The strain along [11-20] under uniaxial stress at which GaInSb2 (P3m1) reaches a given volume per atom

The question here is what strain along [11-20] under uniaxial stress brings the volume per atom of GaInSb2 (P3m1) to 31.37 Å³, within 0.03 Å³. Runs with PBEsol in VASP are used to find it. Calculations exist at -3.6, -2.4, -1.2 and 0 %. Settings in between were not run.

At 0 %, the first calculation gives 31.58 Å³. We know that stretching a crystal usually gives it more volume. With the value so far too high, the next run is placed at -1.2 %. It gives 31.39 Å³. That lies close enough to the target of 31.37 Å³, so no further runs are needed.